We have 14 crystals that contain cobalt and want the one with a net spin moment per atom of 0.320 μB, allowing 0.070 μB. The net spin moment per atom is calculated with r2SCAN in the unnamed code for one candidate at a time. The atomic positions and cell shapes were relaxed with PBEsol first.

Earlier calculations give the density of states near the Fermi level of each candidate, listed in the table below.

| candidate | structure | DOS within 0.2 eV of the Fermi level (states/eV per atom) |
|---|---|---|
| Ba2VCoO6 | Pmm2 | 0.208 |
| Fe3CoNiPd | Amm2 | 0.801 |
| Fe2CoNi5 | Pmmm | 0.397 |
| Fe5Co4Ni | P4/mmm | 0.641 |
| CoPt | CsCl type | 0.789 |
| Co3PtSi4 | Amm2 | 0.302 |
| Mn2CoRhGe2 | P-6m2 | 0.527 |
| FeCoB | Ima2 | 0.485 |
| Co3RuSi4 | R3 | 0.377 |
| In2Co3Pd3Bi2 | Pmm2 | 0.565 |
| MnCoSeC | Pmn2_1 | 0.376 |
| FeCoB2 | I-4m2 | 0.313 |
| Al2Co6C | P4/mmm | 0.614 |
| FeCo2Ni | P4/mmm | 0.703 |

Among crystals that contain cobalt, earlier results show the net spin moment per atom mostly rising with the density of states near the Fermi level: a higher density of states near the Fermi level usually means a larger net spin moment per atom. This guides the search.

1. Starting with Fe2CoNi5, we get a net spin moment per atom of 1.410 μB.
2. The result is above the target. We therefore pick a crystal with a lower density of states near the Fermi level, Ba2VCoO6 (0.208 states/eV per atom), and get 0.321 μB.

That meets the target of 0.320 μB within the tolerance, so this is the crystal we wanted.